This entry searches 10 crystals that contain oxygen for one with a band gap of 1.77 eV, within 0.07 eV. Candidates are calculated one by one with WC in Elk 10.4.9. Structures were relaxed with LDA before these calculations.

The mean atomic mass is known for all candidates and is given here.

\begin{tabular}{lrr}
\hline
candidate & structure & mean atomic mass (u) \\
\hline
SnO2 & Fd-3m & 50.2 \\
TaAlPb2O6 & P4/mmm & 71.8 \\
BaSnO3 & cubic perovskite & 60.8 \\
Ba2TiSnO6 & Fm-3m & 53.7 \\
TaNO & P2\_1/c & 70.3 \\
MgHfO3 & P4mm & 50.2 \\
TiO2 & Fd-3m & 26.6 \\
MgTiO3 & P4mm & 24.0 \\
SrTiO3 & cubic perovskite & 36.7 \\
BaTiO3 & cubic perovskite & 46.6 \\
\hline
\end{tabular}

For crystals that contain oxygen, earlier results indicate that the band gap is mostly smaller where the mean atomic mass is higher. The search uses this to decide which candidate to try.

TaAlPb2O6 is calculated first. It gives 1.39 eV. Below the target. A lower mean atomic mass is needed, so BaSnO3 comes next, with 60.8 u. Its result is 1.21 eV. BaSnO3 goes against the rule of thumb. Its result is further from the target. The mean atomic mass alone does not decide. The search continues. Since the value is too low, the next candidate has a lower mean atomic mass. That is BaTiO3, with 46.6 u. Its result is 1.83 eV. This is the crystal searched for. The search ends.